Target: band gap of WMoO6 (Cmm2) equal to 1.29 eV (tolerance 0.03 eV). Varied: strain along [001] under uniaxial stress. Method: r2SCAN, GPAW. Calculations are available only at -3, -1.5, 0, +1.5 and +3 %.

At −3 %, the first calculation yields 1.82 eV. The search started at an end of the setting range. That run gave a value above the target, so the remaining candidates all lie on one side of it. 0 % is next and gives 1.44 eV.

The last two runs, joined by a straight line, give an estimate of +1.2 %. At +1.5 %, the nearest setting available, the result is 1.28 eV. With 1.28 eV at +1.5 %, the target of 1.29 eV is met after three runs.